Here the strain along [100] under uniaxial stress is varied until the calculated band gap of W3MoO12 (I4mm) lies within 0.01 eV of 1.27 eV. All runs use evGW0@r2SCAN in VASP. The structures used here were relaxed beforehand with r2SCAN, a separate method from the one used for the properties. Calculations are limited to a fixed set of settings, namely -2.4, -1.2, 0, +1.2 and +2.4 %.

At 0 %, the starting point, the result is 1.20 eV. The value lies below the target. Since one run alone does not reveal the direction, a second run is made at -2.4 %, which gives 1.27 eV. This meets the target within the allowed tolerance, and the search ends with two runs in total.